Which of 11 crystals that contain zirconium has a refractive index of 3.121, to within 0.020? Candidates are calculated one after another with PBEsol in the unnamed plane-wave code.

The minimum direct gap of each candidate is known from earlier calculations and is listed below.

```
candidate  structure  minimum direct gap (eV)
BaZr2PbO6      Fm-3m                      3.1
Cs2ZrCl6       Fm-3m                      3.6
ZrGeO4        Pmn2_1                      2.0
Ba2ZrO4       I4/mmm                      3.1
Zr2TiSiO8       Cmm2                      2.2
Zr2SN2      P6_3/mmc                      1.6
BaZr2SnO6       Pmm2                      2.9
ZrHfGe2O8         Cm                      4.0
ZrHf3O8         P2/m                      3.8
BaZr2GeO6       Pmm2                      3.3
ZrHf3O8        P-4m2                      4.3
```

In earlier results for crystals that contain zirconium, those with a larger minimum direct gap have, for the most part, a lower refractive index. The selection of candidates takes this into account.

ZrHf3O8 (P2/m) is taken as the starting candidate, and its refractive index is found to be 2.209. With the value too low, Zr2SN2 is chosen next for its smaller minimum direct gap of 1.6 eV. The calculation returns 3.123. The deviation from the target is within the tolerance, which identifies this crystal as the one sought.